Among 12 crystals of space group C2/m, we look for a Debye temperature of 584.1 K, within 10.0 K, and run MACE-MPA-0 in MACE on one candidate at a time. From earlier calculations, the volume per atom of each candidate is known:

| candidate | volume per atom (Å³) |
|---|---|
| Zn6Se5S | 18.793 |
| Ba2ZrRuO6 | 14.674 |
| Al6CuRu2 | 13.859 |
| Ta6WB7 | 11.973 |
| W2MoSi6 | 13.528 |
| Cs8TeSeS2 | 50.580 |
| Y3Sc2AlN6 | 12.779 |
| Sr2HfTaO6 | 13.650 |
| TaWSiC | 12.934 |
| Li2YScS4 | 19.267 |
| FeCoW4B4 | 10.411 |
| TaNbAl6 | 15.344 |

Earlier work on crystals of space group C2/m shows the Debye temperature mostly falling as the volume per atom rises, so candidates with a larger volume per atom are expected to have a lower Debye temperature. Li2YScS4 comes first and gives 387.4 K. The result falls short of the target. We therefore pick Ta6WB7, whose volume per atom is smaller at 11.973 Å³, and obtain 572.5 K. A linear estimate from the last two results suggests a volume per atom of about 11.516 Å³. Among those left, FeCoW4B4 is nearest, at 10.411 Å³. Its result is 574.3 K. The search therefore ends with this crystal after three runs.